## Setting the pressure to reach a chosen change in volume per atom in ZnAu2GeS4 (I-42m)

We want to find the pressure at which the change in volume per atom of ZnAu2GeS4 (I-42m) reaches -4.12 %, within 0.30 %. We answer this with calculations using PBE in SIESTA. Only the following settings are possible for the runs: 1.5, 3, 4.5 and 6 GPa.

The first run is at 6 GPa. It gives -7.21 %. The search started at one end of the range, and the result was too low. That leaves only the settings on one side. I chose 3 GPa for the next run. The result was -3.98 %. This is within the tolerance, and the search is finished.